The question is which thickness of a hydrogen-capped film with (10-10) faces brings the electron affinity of SiGe (wurtzite) to 3.58 eV, within 0.01 eV. Calculations with PBE in Quantum ESPRESSO answer it. Structure relaxation used a different method: PBEsol. The set of possible settings is limited to 6.8, 10.1, 13.5 and 16.9 Å.

First setting: 6.8 Å. Result: 3.49 eV. The first setting lay at the edge of the range. The resulting value was too low. The search could only continue in one direction. It continued with 13.5 Å. The value there is 3.62 eV. The target is bracketed by 6.8 Å and 13.5 Å. The setting 10.1 Å sits between them and gives 3.58 eV. This matches the target within the tolerance. The search ends here.